Sought is the biaxial strain in the (001) plane at which Sc3In2N5 (I4/mmm) has a volume per atom of 11.274 Å³ (within 0.020 Å³). Calculations with PBEsol in Quantum ESPRESSO are used for this. Runs may be carried out at -3, -2, -1 and 0 %, and at no other settings.

First, 0 % is tried. This gives 11.704 Å³. Because stretching a crystal usually gives it more volume, a value that is too high indicates on which side the next setting should lie. The setting -2 % was taken and yielded 11.420 Å³. About -3.0 % is obtained as a linear estimate from the last two runs. -3 % is the nearest setting available, and 11.281 Å³ is found there. The target of 11.274 Å³ is reached within the tolerance. No further settings were tried.